The question is which share of Co replaced by Ni gives GdCo5 (P6/mmm) a net spin moment per atom of 2.09 μB, with a tolerance of 0.07 μB. PBEsol calculations in FLEUR settle it. The available settings are 0, 40, 60, 80 and 100 %. No other setting can be run.

Starting at 0 %, the result is 2.31 μB.

The first run used the setting at one end of the range, and its result was too high. Only settings on one side remain, so the next run used 60 %, which gave 1.78 μB.

The last two runs, joined by a straight line, point to about 25 %. At 40 %, the nearest available setting, the result is 1.95 μB.

The search ends without a match. The target of 2.09 μB lies between the results for 0 % and 40 %, which are adjacent settings, yet both miss the tolerance. Of the two, 40 % comes closest with 1.95 μB. Linear interpolation puts the target near 24 %.

The table below lists every run described above, in the order in which they were made.

```
share replaced (%)  net moment per atom (μB)
0                                       2.31
60                                      1.78
40                                      1.95
```